GeSb2Se4 (I-4m2): search over pressure for a target volume per atom

Calculations with PET-OMAD-S in UPET were used to find the pressure that brought the volume per atom of GeSb2Se4 (I-4m2) to 22.6 Å³, within 0.1 Å³. Runs were possible only at 0, 2, 4, 6 and 8 GPa.

Started at 0 GPa. Result: 25.3 Å³. Result too high. Because pressure lowers the volume per atom, the search moved to 4 GPa, which returned 23.8 Å³. A straight line through the last two runs reached the target at about 7.2 GPa. The nearest available setting was 8 GPa, which gave 22.6 Å³. The search ended here, since the result was inside the tolerance. Total: three runs.